**Searching crystals of four elements for a chosen minimum direct gap**

Which of 11 crystals of four elements has a minimum direct gap of 1.74 eV, within 0.07 eV? We calculated the minimum direct gap one candidate at a time with PBE0@PBE in GPAW. We took structures that had already been relaxed with rev-vdW-DF2. The mean atomic mass, already known for every candidate, is listed below.

| candidate | structure | mean atomic mass (u) |
|---|---|---|
| GeSnSeS | Pm | 75.59 |
| WMoTe2Se2 | Pm | 115.49 |
| Al3GaB2N6 | Cm | 21.36 |
| W3MoSe7S | P3m1 | 102.69 |
| MgSnSeS | P-6m2 | 63.51 |
| HgAsI2N | Amm2 | 108.66 |
| WMo3Te6Se2 | P-6m2 | 116.27 |
| BiSbTe2Se | R3m | 132.98 |
| Pb4TeSeS2 | Pmm2 | 137.44 |
| YAl3B2N6 | Cm | 22.96 |
| WMoTe3S | Pmc2_1 | 115.77 |

The choice is guided by earlier results for crystals of four elements, in which a higher mean atomic mass mostly came with a smaller minimum direct gap.

Starting with WMoTe3S, we obtain 1.93 eV.

Since the result is too high, we chose WMo3Te6Se2, whose mean atomic mass is higher at 116.27 u, and obtained 1.77 eV.

The target, 1.74 eV, is thus matched within the tolerance, and the search ends with this crystal after two runs.